We look for the biaxial strain in the (001) plane at which GeO2 (rutile) has a minimum direct gap of 2.146 eV (to within 0.007 eV), using r2SCAN in VASP 6.6.1. The geometries used here come from earlier relaxations with PBEsol. Runs can be performed at 0, +0.5, +1 and +1.5 %, but not at any intermediate setting.

A first run at 0 % gives 2.275 eV. A value that is too high at an end setting leaves only one direction open. Moving that way, we try +1 % next and find 2.184 eV. Fitting a straight line to the last two runs gives about +1.42 %. Running at +1.5 %, the nearest setting, yields 2.144 eV. This lies within the tolerance, which completes the search.